Which pressure gives Na4SiGeO6 (Cm) a mean nearest-neighbour distance of 1.8753 Å, within 0.0020 Å? We answer this with PET-OMat-S calculations in UPET. Here the calculation accepts only a few settings, namely 0, 3, 6 and 9 GPa.

A first calculation at 9 GPa gives 1.8467 Å. So far the result is too low. We know that pressure usually brings the atoms closer together. This points us to 3 GPa, and the run there gives 1.8761 Å. That value lies close enough to the target, 1.8753 Å, and we stop after two runs. Interpolating between the runs, we would reach exactly 1.8753 Å at about 3.16 GPa.